The target is a band gap of 1.155 eV, within 0.040 eV. The candidates are 10 crystals that contain tin. Each run uses LDA (VWN) in FLEUR on one candidate. The structures used here come from an earlier relaxation with PBE+D3(BJ). The mean atomic mass is known for all candidates. The table lists it.

<table>
<tr><th>candidate</th><th>structure</th><th>mean atomic mass (u)</th></tr>
<tr><td>GeSn3Se6S2</td><td>P-3m1</td><td>80.6</td></tr>
<tr><td>MgSnS2</td><td>I4mm</td><td>51.8</td></tr>
<tr><td>ZnSnS2</td><td>Cm</td><td>62.1</td></tr>
<tr><td>ZrSnSe2S2</td><td>P3m1</td><td>72.0</td></tr>
<tr><td>VSnSe4</td><td>P-3m1</td><td>80.9</td></tr>
<tr><td>Sn2SeS3</td><td>Pm</td><td>68.8</td></tr>
<tr><td>PtSnSe2S2</td><td>C2/m</td><td>89.3</td></tr>
<tr><td>TaSnSe4</td><td>P2/m</td><td>102.6</td></tr>
<tr><td>Sn2SeS3</td><td>Pmc2_1</td><td>68.8</td></tr>
<tr><td>Ge2Sn2SeS7</td><td>P3m1</td><td>57.2</td></tr>
</table>

Among crystals that contain tin, a higher mean atomic mass mostly goes with a smaller band gap. The search uses this to pick candidates. Candidate 1 is ZnSnS2, with a band gap of 0.947 eV. The target is higher than this. A lower mean atomic mass is needed. Ge2Sn2SeS7, with 57.2 u, yields 0.000 eV. The result for Ge2Sn2SeS7 moved away from the target, against the rule of thumb. So the mean atomic mass is not all that counts. The search goes on. Since the result is too low, the next choice is MgSnS2, with a lower mean atomic mass of 51.8 u. The calculation gives 1.143 eV. This value is close enough to the target. No further crystal is checked.